At which biaxial strain in the (0001) plane does the density of Ga2InP3 (P3m1) come to 4.39 g/cm³, within 0.01 g/cm³? We answer this with PET-OMAD-S calculations in UPET 0.3.1. Calculations are available only at -2.25, -1.5, -0.75 and 0 %.

At -0.75 %, the first calculation yields 4.45 g/cm³.

It is known that stretching a crystal usually lowers its density. As the result was too high, the search moved to 0 % and obtained 4.40 g/cm³. This result lies within the tolerance, which ends the search after two runs.